I search 11 crystals of space group I-42d for a band gap of 2.43 eV, within 0.10 eV. Each candidate gets its own r2SCAN calculation in GPAW 26.7.0. These values use structures that I first relax with PBEsol.

I start from the known mean atomic mass of the candidates, listed here.

\begin{tabular}{lr}
\hline
candidate & mean atomic mass (u) \\
\hline
AlCuTe2 & 86 \\
Si2GeN4 & 26 \\
NaPN2 & 20 \\
MgSiP2 & 29 \\
LiAlTe2 & 72 \\
AgPN2 & 42 \\
LiGaTe2 & 83 \\
RbInS2 & 66 \\
InAgSe2 & 95 \\
LiGaSe2 & 59 \\
AlCuSe2 & 62 \\
\hline
\end{tabular}

For crystals of space group I-42d, earlier results show the band gap mostly falling as the mean atomic mass rises. I use this to pick the next candidate.

I start with Si2GeN4, which gives 3.90 eV. That is too high, so I take a crystal with a higher mean atomic mass next: LiGaSe2, whose mean atomic mass is 59 u. It gives 2.74 eV. The linear estimate from the last two results points to a mean atomic mass of about 68 u. RbInS2 is nearest among those left, with 66 u, and comes out at 2.42 eV. This meets the target 2.43 eV within the tolerance, and the search ends with this crystal.